Search over biaxial strain in its plane for the target band gap of MoS2 (single layer)

Target: a band gap of 1.123 eV for MoS2 (single layer), tolerance 0.040 eV. Variable: biaxial strain in its plane. Calculations: revPBE in FLEUR. The crystal structures were relaxed beforehand with a different method, PBE. Runs are available only at the following settings: 0, +1.2, +2.4 and +3.6 %.

The search starts at 0 %, which gives 1.657 eV. The first run used an end setting of the range and the result was too high. Only settings on one side remain. The next run uses +1.2 %, which gives 1.380 eV. The last two runs, joined by a straight line, give an estimate of about +2.3 %. The next run is at +2.4 %, the nearest setting available, and gives 1.122 eV. This is within tolerance of the target, and the search ends.

The table below lists every run described above, in order of execution.

\begin{tabular}{lr}
\hline
strain (\%) & band gap (eV) \\
\hline
0 & 1.657 \\
1.2 & 1.380 \\
2.4 & 1.122 \\
\hline
\end{tabular}